### Volume per atom of Co5CuPt2 (P3m1) as a function of biaxial strain in the (0001) plane

I wanted to know at which biaxial strain in the (0001) plane the volume per atom of Co5CuPt2 (P3m1) reaches 11.99 Å³, within 0.01 Å³. I answered this with calculations using PBEsol in VASP. The answer has to come from runs at 0, +0.5, +1 and +1.5 %, as I cannot run at any other setting.

A first calculation at +0.5 % gives 12.07 Å³.

So far the value is too high. Since stretching a crystal usually gives it more volume, I moved to 0 %, which gives 11.99 Å³.

I accepted this value, since it lies within the tolerance, and made no further runs.